Finding the share of Cd replaced by Zn that gives Cd2BrCl3 (P3m1) the wanted density

At what share of Cd replaced by Zn does the density of Cd2BrCl3 (P3m1) come to 4.27 g/cm³, within 0.02 g/cm³? This is settled by calculations with the unnamed code using PBE+D3(BJ). Calculations are available only at 0, 25, 50, 75 and 100 %, so the answer has to be drawn from these settings.

Starting at 50 %, one obtains 4.17 g/cm³.

This value is too low, and since a single run cannot show which direction to take, a second run is made at 75 %, giving 4.06 g/cm³.

A straight line through the last two runs reaches the target at about 27 %, and the nearest available setting, 25 %, gives 4.28 g/cm³.

This value is within the tolerance of the target, so no further runs were needed, and the search was complete after three runs.

The runs described above are collected in the following table in the order in which they were carried out.

| share replaced (%) | density (g/cm³) |
|---|---|
| 50 | 4.17 |
| 75 | 4.06 |
| 25 | 4.28 |